**GaAgO2 (R-3m): finding the strain along [0001] under uniaxial stress that gives the wanted minimum direct gap**

At which strain along [0001] under uniaxial stress does the minimum direct gap of GaAgO2 (R-3m) reach 3.23 eV, within 0.02 eV? I answered this with HSE06 calculations in VASP. Runs are possible at -0.8, 0, +0.8 and +1.6 % and at no other settings.

First run: -0.8 %, result 3.57 eV. The next run uses 0 % and gives 3.46 eV. I chose it because the first run, made at the extreme setting, gave a result that was too high, so only settings on one side were left. The linear estimate from the last two points is about +1.67 %. I ran the closest available setting, +1.6 %, and got 3.22 eV. That is close enough to 3.23 eV, so I ended the search here.

The table below lists every run from this page in the order they were done.

```
strain (%)  minimum direct gap (eV)
-0.8                           3.57
0                              3.46
1.6                            3.22
```